Using PBEsol in VASP 6.6.1, we searched for the biaxial strain in the (001) plane at which the volume per atom of SiGe (Imm2) came to 22.06 Å³, within 0.02 Å³. For this question, the available settings were -1.5, -1, -0.5 and 0 %, and each run used one of these values.

A first run was made at -1 %. It gave 22.20 Å³. At this point the value was too high. From physics, stretching a crystal usually gives it more volume. Following this, -1.5 % was run next and gave 22.06 Å³. As this was close enough to 22.06 Å³, the search was finished.